Problem: find the pressure at which the lattice parameter b of NbNiSi4 (F222) reaches 7.9682 Å within 0.0080 Å. The lattice parameter b is calculated with PET-MAD-S 1.6 in UPET. Runs can be performed at 0, 2, 4, 6 and 8 GPa, and at no other setting.

The search begins at 6 GPa, where the value obtained is 7.8896 Å. The setting 2 GPa is chosen next, since the value so far is too low and pressure usually shortens the lattice parameters. The calculation at 2 GPa gives 7.9722 Å. At 2 GPa, with 7.9722 Å, the target of 7.9682 Å is met after two runs. An interpolation between the runs puts the setting that gives exactly 7.9682 Å near 2.19 GPa.